For SiO2 (P3_121), the biaxial strain in the (0001) plane was varied to bring the in-plane stress to −1.2 GPa, within 0.2 GPa. Each run was a PET-OMat-S calculation in UPET. The only settings at which runs could be carried out were -2.4, -1.2, +1.2 and +2.4 %.

I started at +1.2 %, which gave 1.0 GPa.

At this point the value was too high. From physics, more stretching needs more tensile stress. Following this, −1.2 % was run next and gave −1.2 GPa. As this was close enough to −1.2 GPa, the search was finished.